I search 11 crystals that contain aluminium for a maximum zone-centre phonon frequency without LO shift of 377.05 cm⁻¹, within 20.00 cm⁻¹, calculating each candidate in turn with PET-MAD-S 1.6 in UPET 0.3.1.

The bulk modulus of each candidate is known from earlier calculations and is listed below.

| candidate | structure | bulk modulus (GPa) |
|---|---|---|
| Ba4AlSn3 | Pmm2 | 28.1 |
| Al5As4P | I-4m2 | 69.8 |
| TiTaAlRu | P4mm | 149.9 |
| AlWS4 | C2/m | 57.7 |
| Al6GaAs6P | Cm | 68.8 |
| Ti3NbAl2N2 | P3m1 | 147.7 |
| Al2Pb | Immm | 52.3 |
| Sr4AlSbO8 | C2/m | 123.2 |
| Al4In2As5N | P3m1 | 72.2 |
| Al2InBAs4 | R3m | 71.1 |
| Li2AlAg | F-43m | 47.4 |

The choice follows what earlier results show for crystals that contain aluminium, namely that the maximum zone-centre phonon frequency without LO shift tends to rise with the bulk modulus.

I start with Sr4AlSbO8, which gives 797.27 cm⁻¹. The result is above the target. Next is Ba4AlSn3, with a lower bulk modulus of 28.1 GPa, which gives 198.00 cm⁻¹. Drawing a straight line through the last two points, I expect the target near a bulk modulus of 56.5 GPa. I take AlWS4, at 57.7 GPa the nearest one left, and get 446.79 cm⁻¹. The straight line through the last two results crosses the target at a bulk modulus near 49.4 GPa. The nearest candidate still open is Li2AlAg, with 47.4 GPa, and its result is 401.63 cm⁻¹. After four runs, I stopped the search at this point. The results so far and the rule guiding the search place the wanted crystal at a bulk modulus between 28.1 GPa and 47.4 GPa, yet none of the candidates I have not tried falls in that interval. The closest result was that of Li2AlAg, at 401.63 cm⁻¹.